## GaSb (zinc blende): the pressure that gives a chosen density

For GaSb (zinc blende), the pressure is sought at which the density equals 5.55 g/cm³ to within 0.01 g/cm³. The runs use r2SCAN+SOC in VASP. Calculations can be done at 0, 0.5, 1 and 2 GPa and at no other setting.

A first calculation at 0 GPa yields 5.51 g/cm³. It is known that pressure raises the density. With the current value too low, the search continues at 0.5 GPa, which yields 5.56 g/cm³. The result lies close enough to 5.55 g/cm³, so the search stops after two runs.